Aim of this experiment: find the biaxial strain in the (001) plane that brings the volume per atom of PbTiO3 (P4mm) to 12.58 Å³ (tolerance 0.01 Å³). Method: revTPSS, as implemented in VASP 6.6.1. In this protocol, the allowed settings are fixed to -0.8, 0, +0.8 and +1.6 %. Intermediate settings cannot be run.

At 0 %, the first calculation gives 12.37 Å³.

Known from physics: stretching a crystal usually gives it more volume. With the current value too low, the search moves to +0.8 % and obtains 12.46 Å³.

A straight line through the two latest points gives about +1.87 %. We run the nearest available setting, +1.6 %, and get 12.57 Å³.

That is close enough to the target, and no further run is needed.